The task is to find, among 12 crystals that contain aluminium, a crystal with a bulk modulus of 47.4 GPa within 6.0 GPa. We calculate one candidate after another with PET-OMat-S, using UPET. The following table shows the formation energy of the candidates, which earlier calculations provide.

\begin{tabular}{lrr}
\hline
candidate & structure & formation energy (eV/atom) \\
\hline
Mn2Al4NiHg & Pmmm & -0.16 \\
AlMo4Se8 & F-43m & -0.65 \\
ZnAlPdPt5 & I2\_12\_12\_1 & -0.51 \\
Zn2AlPt3 & P4/mmm & -0.73 \\
ZrHfAlAsTe2 & P-4m2 & -0.77 \\
Al2GaIn3Sb3As3 & P31m & -0.15 \\
Al3Rh5 & Cmmm & -0.74 \\
Hf4Al2CN & P-3m1 & -0.92 \\
MnAl4FeMo6 & I4mm & -0.14 \\
Al2GaBN4 & Aem2 & -1.00 \\
Sc3Al2InN6 & C2 & -1.25 \\
AlIn4Sb5 & R3m & -0.11 \\
\hline
\end{tabular}

The choice follows a trend from earlier results. In crystals that contain aluminium, the bulk modulus is mostly lower when the formation energy is higher. We begin the search with Sc3Al2InN6. Its bulk modulus comes out as 200.9 GPa. This is above the target, so we pick a crystal with a higher formation energy next: Mn2Al4NiHg, with a formation energy of -0.16 eV/atom. It gives 117.2 GPa. Because the result is too high, we move to a higher formation energy and choose AlIn4Sb5 (-0.11 eV/atom). Its result is 41.0 GPa. The value falls short of the target. We therefore try Al2GaIn3Sb3As3, which has a lower formation energy of -0.15 eV/atom, and obtain 44.4 GPa. That is close enough to 47.4 GPa, and the search ends with this crystal.